## Finding the thickness of a film with (111) faces that gives HgPt3 (Cu3Au type) a target density of states near the Fermi level

Here we search for the thickness of a film with (111) faces that brings the density of states near the Fermi level of HgPt3 (Cu3Au type) to 1.303 states/eV per atom within 0.010 states/eV per atom, using PBEsol in VASP. The available settings are 4.6, 6.9, 9.2 and 11.5 Å, and no others can be used for a run.

The first run, at 9.2 Å, gives 1.054 states/eV per atom. Since the result is too low and one run gives no direction, we add a run at 6.9 Å. It gives 1.078 states/eV per atom. Right direction, not yet far enough. Going on to 4.6 Å gives 1.297 states/eV per atom. This is close enough to 1.303 states/eV per atom, so the search is complete after three runs.

The table below lists every run described above, in the order in which it was made.

\begin{tabular}{lr}
\hline
thickness (Å) & DOS within 0.2 eV of the Fermi level (states/eV per atom) \\
\hline
9.2 & 1.054 \\
6.9 & 1.078 \\
4.6 & 1.297 \\
\hline
\end{tabular}